**Finding the biaxial strain in the (0001) plane that gives CdSn3Se2S2 (R-3m) the wanted volume per atom**

The aim here is to find the biaxial strain in the (0001) plane at which CdSn3Se2S2 (R-3m) has a volume per atom of 23.56 Å³, within 0.02 Å³. The calculations use LDA in CP2K 2026.2. Keep in mind that results exist only at -1, -0.5, 0, +0.5 and +1 %.

The search begins at 0 %, with a result of 23.47 Å³. So far the result is too low. We know that stretching a crystal usually gives it more volume, so the search moves to +1 %. That run gives 23.68 Å³. A straight line through the last two runs reaches the target at about +0.43 %. The nearest available setting is +0.5 %, which gives 23.57 Å³. This is close enough to the target of 23.56 Å³, and the search ends after three runs.